The goal is a volume per atom of 15.8 Å³ for SnC (R3m), with a tolerance of 0.1 Å³, and the setting we vary is the biaxial strain in the (0001) plane. Each run is a PBE calculation in the unnamed plane-wave code. The set of possible runs is limited to -3.6, -2.4, -1.2 and 0 %.

Starting at 0 %, the result is 16.4 Å³. The value so far is too high. We know that stretching a crystal usually gives it more volume, so the next setting should lie on the side that corrects this. That points to −1.2 %, which gives 16.1 Å³. If we draw a straight line through the last two runs, it reaches the target at about −2.4 %. The nearest setting we can use is −2.4 %, and that gives 15.8 Å³. So the result falls within the tolerance, and the search is finished after three runs.